We look for a crystal among 16 crystals of space group P4/mmm with a net spin moment per atom of 1.2 μB, to within 0.1 μB. Each candidate is calculated separately, using SCAN in VASP 6.6.1. The relaxation of the structures was carried out with PBEsol, before the calculations reported here.

The following table gives the density of states near the Fermi level for each candidate, as obtained in earlier calculations.

| candidate | DOS within 0.2 eV of the Fermi level (states/eV per atom) |
|---|---|
| SrCoNO2 | 0.353 |
| FeNi | 0.581 |
| SrCoAsO2 | 0.610 |
| La2MnSiO6 | 0.257 |
| MnFeNi6 | 0.441 |
| Fe2CoPd5 | 0.450 |
| Ir2Pb2O5 | 0.466 |
| Fe2NiRu | 1.303 |
| Mn2ReSnC | 0.560 |
| La2NiGeO6 | 0.034 |
| Mn6GeSnC2 | 0.826 |
| Rh2Pb2O5 | 0.468 |
| Fe2PdRu | 1.070 |
| Mn2ZnAl | 0.538 |
| TaRuPb2O6 | 0.210 |
| Ni3Pd | 1.179 |

The search is guided by a trend seen in earlier results for crystals of space group P4/mmm. Those with a higher density of states near the Fermi level mostly also have a larger net spin moment per atom.

Our first calculation, for Mn2ReSnC, gives a net spin moment per atom of 1.0 μB.

The target lies above this result, so the search continues with SrCoAsO2, which has a higher density of states near the Fermi level of 0.610 states/eV per atom. It yields 0.5 μB.

Here the rule of thumb fails: the result for SrCoAsO2 lies further from the target. The density of states near the Fermi level is only part of the picture, and the search continues. Since the value is too low, we pick Fe2PdRu, whose density of states near the Fermi level is higher at 1.070 states/eV per atom. The calculation gives 2.0 μB.

From a straight line through the last two points, the target should lie near a density of states near the Fermi level of 0.825 states/eV per atom. Among the remaining candidates, Mn6GeSnC2 (0.826 states/eV per atom) is closest, and it yields 1.2 μB.

This is the crystal the search was looking for.